### Searching crystals that contain zirconium for a target band gap

Among 11 crystals that contain zirconium, I look for a band gap of 3.77 eV within 0.20 eV. Each candidate is calculated in turn with vdW-DF-C09 in SIESTA.

I start from the mean nearest-neighbour distance values of the candidates, known from earlier calculations and collected in the following table.

| candidate | structure | mean nearest-neighbour distance (Å) |
|---|---|---|
| ZrTiSi2 | Pmn2_1 | 2.537 |
| ZrO2 | I4_1/amd | 2.073 |
| Zr2SeS3 | P3m1 | 2.580 |
| SrZrO3 | P4/mbm | 2.194 |
| ZrSeS | P3m1 | 2.601 |
| Ba2ZrPbO6 | Fm-3m | 2.270 |
| ZrTiSe4 | P2/m | 2.594 |
| SrZr2SnO6 | P4/mmm | 2.236 |
| ZrHf2TeSeS4 | Cm | 2.581 |
| ZrCl3 | P-31m | 2.530 |
| Zr2GeO6 | C222 | 1.844 |

Since earlier results for crystals that contain zirconium mostly pair a larger mean nearest-neighbour distance with a smaller band gap, I use the mean nearest-neighbour distance to pick which candidate to try.

A first calculation for Ba2ZrPbO6 yields 1.90 eV. Too low. A crystal with a smaller mean nearest-neighbour distance comes next, namely ZrO2 at 2.073 Å, which gives 3.76 eV. This crystal matches the target of 3.77 eV within the tolerance, so it is the one I was looking for. The search took two runs.